For Zn2PBr (P3m1), the share of Br replaced by Cl giving a lattice parameter a of 3.957 Å, to within 0.002 Å, was sought through a series of calculations with PBE+D3(BJ) in the unnamed code. The available settings were limited to 0, 33.3, 66.7 and 100 %, and no runs were made at other values.

A first calculation at 100 % yielded 3.954 Å. At the outermost setting, the first run had returned a value below the target. The search continued on the one remaining side with 33.3 %, which gave 3.971 Å. With the target between the values found at 33.3 % and 100 %, a run at 66.7 %, within that range, followed and gave 3.962 Å. No setting met the tolerance. The target of 3.957 Å fell between the results for the neighbouring settings 66.7 % and 100 %, yet both missed it. 100 % came closest, at 3.954 Å. Linear interpolation between the two placed the target at about 88 %.